**TiO2 (C2/m): finding the pressure that gives a chosen density**

At what pressure does the density of TiO2 (C2/m) reach 3.678 g/cm³, within 0.008 g/cm³? Calculations with PET-OMat-S in UPET 0.3.1 answer this question. The available runs are limited to 0, 2, 4 and 6 GPa.

A first calculation at 6 GPa gives 3.731 g/cm³. The current value is too high. Since pressure raises the density, the setting should move accordingly. The next run uses 2 GPa. Its value is 3.655 g/cm³. By a linear estimate, the target lies at about 3.2 GPa. The closest setting we can use is 4 GPa, which gives 3.694 g/cm³. The results for 2 GPa and 4 GPa enclose the target of 3.678 g/cm³. These two settings are adjacent among those available. Neither is close enough to the target. The better of the pair is 4 GPa, at 3.694 g/cm³. A straight line through both results crosses the target at roughly 3.2 GPa.